### Tuning the band gap of NbAlO4 (Cmmm) by strain along [001] under uniaxial stress

At which strain along [001] under uniaxial stress does the band gap of NbAlO4 (Cmmm) come to 1.39 eV, within 0.01 eV? Calculations with PBE in SIESTA are used to answer this. Results can be obtained for 0, +1, +2 and +3 %, and for no setting in between or beyond.

Starting at 0 %, the result is 1.31 eV. Starting from an extreme setting gave a value that is too low. That leaves settings on one side only, and the next run, with +1 %, gives 1.36 eV. A linear estimate based on the last two runs gives roughly +1.6 %. The next run uses +2 %, nearest to that, and yields 1.39 eV. The value falls inside the tolerance, which ends the search.